This entry determines the biaxial strain in the (0001) plane at which the Fermi velocity of MnTe (NiAs type) reaches 3.10 ×10⁵ m/s, within 0.03 ×10⁵ m/s, using AM05 calculations in SIESTA 5.4.2. Runs exist for -1, 0, +1 and +2 % only.

The first run, at 0 %, gives 2.95 ×10⁵ m/s.

Too low, and with only one point the trend is unknown. A run at +2 % gives 2.60 ×10⁵ m/s.

On a straight line through the previous two results the target falls at about -0.9 %. Running at -1 %, the nearest setting, gives 3.12 ×10⁵ m/s.

With that, the result lies within the tolerance, and the search stops after three runs.